Which biaxial strain in the (001) plane gives TaVO5 (P2/m) a volume per atom of 16.2 Å³ within 0.1 Å³? Runs with PBEsol in VASP 6.6.1 answer this. The available settings are limited to 0, +1, +2 and +3 %.

Starting at 0 %, the result is 15.6 Å³.
It is known that stretching a crystal usually gives it more volume. With the value too low, this favours +1 %, which gives 15.9 Å³.
A straight line through the last two results points to about +2.0 %. The nearest setting, +2 %, gives 16.1 Å³.
That matches 16.2 Å³ within tolerance, and the search stops here, after three runs.